## Tuning the minimum direct gap of Lu4ScAl2GaO12 (R3) by strain along [1-100] under uniaxial stress

The question is at which strain along [1-100] under uniaxial stress the minimum direct gap of Lu4ScAl2GaO12 (R3) reaches 3.87 eV, within 0.01 eV. Calculations with PBE in CP2K answer it. Before these calculations, all structures had been relaxed with PBEsol. Runs are available only at -1.2, 0, +1.2 and +2.4 %.

The first run, at 0 %, gives 3.81 eV. The value falls short of the target. With only one run the direction is unclear. At +2.4 %, the second run gives 3.67 eV. A linear estimate from the last two runs puts the target near −1.0 %. The closest setting is −1.2 %, which gives 3.87 eV. The target of 3.87 eV is reached within the tolerance. The search ends here after three runs.